The goal is a density of states near the Fermi level of 1.135 states/eV per atom for Mn2CoNi (Pmmm), within 0.040 states/eV per atom. We vary the share of Mn replaced by W and calculate each setting with LDA in GPAW. We can run the calculations only at 0, 50, 75 and 100 %.

Starting at 0 %, we obtain 1.483 states/eV per atom.

We begin at the edge of the range and get a value that is too high. This leaves one direction open, so we continue with 75 % and obtain 0.950 states/eV per atom.

From the last two runs, a linear estimate gives about 49 %. The nearest setting we can use is 50 %, and it gives 1.114 states/eV per atom.

This meets the target of 1.135 states/eV per atom within the tolerance, which ends the search after three runs.